## Crystals that contain silicon selected by their Debye temperature

Using PET-OMat-S in UPET, we calculate the Debye temperature of 11 crystals that contain silicon one at a time until one reaches 432.13 K, within 10.00 K. The table below lists the mean atomic mass of each candidate, which is already known.

| candidate | mean atomic mass (u) |
|---|---|
| FeRuSi4 (P4/mmm) | 44.88 |
| Hf2NiPtSi4 (Pm) | 90.39 |
| ZrTa3Si4 (Pmmm) | 93.30 |
| Ti3NbSi4Ge4 (C2) | 53.28 |
| TaNbWSi6 (I4mm) | 69.58 |
| HfNbSi2 (R-3m) | 81.89 |
| Si2SnC3 (P3m1) | 35.15 |
| Hf5SiN8 (F-43m) | 73.76 |
| NiPd3Pt2Si3 (Pm) | 94.71 |
| TiVSi2 (Pmmm) | 38.74 |
| Si6Ge7Sn (R3) | 56.83 |

Among crystals that contain silicon, a higher mean atomic mass has mostly gone together with a lower Debye temperature in earlier results, and the search makes use of this.

Starting with TaNbWSi6, we obtain a Debye temperature of 547.05 K.

As the value is too high, the next candidate should have a higher mean atomic mass. For Hf2NiPtSi4, with 90.39 u, the calculation gives 310.13 K.

Fitting a straight line to the last two results places the target at a mean atomic mass of about 79.67 u. Among those left, HfNbSi2 with 81.89 u comes closest, and the calculation returns 292.88 K.

For HfNbSi2, the value moved the wrong way despite its mean atomic mass, which shows that other factors play a part. The search goes on. Being below the target, this result leads us to Hf5SiN8, which has a lower mean atomic mass of 73.76 u. The calculation returns 438.29 K.

This crystal is therefore the one being looked for, and the search stops.